Setting strain along [001] under uniaxial stress so that TaCo3 (Cu3Au type) has the wanted density

PET-OMat-S calculations in UPET are used to find the strain along [001] under uniaxial stress at which TaCo3 (Cu3Au type) has a density of 12.343 g/cm³, to within 0.008 g/cm³. Runs are limited to -1, 0, +1 and +2 %.

Initial setting 0 % gives 12.364 g/cm³. The value so far is too high. Since stretching a crystal usually lowers its density, the next setting is +2 %, which gives 12.282 g/cm³. The target sits between 0 % and +2 %, so +1 % is next. Result: 12.326 g/cm³. The search ends without a match. 0 % and +1 % are neighbours among the available settings, and their results bracket 12.343 g/cm³ without either falling within the tolerance. Closest is +1 %, with 12.326 g/cm³. Linear interpolation puts the target at about +0.6 %.